The question is at which biaxial strain in the (001) plane the volume per atom of TiSi (rock salt) reaches 15.90 Å³, within 0.02 Å³. Calculations with PBEsol in SIESTA answer it. Calculations are available only at -1.5, -1, -0.5 and 0 %, so the answer must be chosen from these settings.

Starting at 0 % gives 16.04 Å³. It is known that stretching a crystal usually gives it more volume. The present value is too high, so the search moves to −0.5 % and obtains 15.90 Å³. This meets the target of 15.90 Å³ within the tolerance, and no further runs are needed.